Search over the pressure for a desired lattice parameter a of Ta3AgW4 (Pm)

This search looks for the pressure that brings the lattice parameter a of Ta3AgW4 (Pm) to 2.7264 Å, with a tolerance of 0.0020 Å, using PBE calculations run in VASP. Only the settings 0, 5, 10 and 15 GPa were available for the runs.

A first calculation at 0 GPa gives a value of 2.7606 Å.

Because pressure usually shortens the lattice parameters, a result that is too high tells us which side of the range to try next. We therefore choose 10 GPa and obtain 2.7269 Å. The search is therefore complete after two runs.